Dependence of the minimum direct gap of ZnO (rock salt) on thickness of a film with (001) faces

This section determines, by PBEsol calculations in SIESTA, the thickness of a film with (001) faces that brings the minimum direct gap of ZnO (rock salt) to 2.425 eV within 0.006 eV. Runs can be performed at 4.3, 6.4, 8.5 and 10.7 Å, and at no other setting.

At 6.4 Å the calculation yields 2.466 eV. This is too high. A single run does not show the direction of change, so a second run is made at 8.5 Å, giving 2.441 eV.

Right direction, insufficient step. Next run at 10.7 Å: 2.427 eV. With this result the target of 2.425 eV is reached within the tolerance, and the search stops.